This search concerns ZrSn3Se8 (P-3m1): which share of Se replaced by S gives a density of 5.541 g/cm³, within 0.070 g/cm³? Each run is an r2SCAN+D3(BJ) calculation in VASP. The settings available for the runs are 0, 12.5, 62.5, 75 and 100 %, and no others.

We start at 62.5 % and get 4.810 g/cm³. That is too low. One run does not show which way to go, so a second run follows at 12.5 %. It gives 5.513 g/cm³. That result is close enough to the target of 5.541 g/cm³, and we stop after two runs.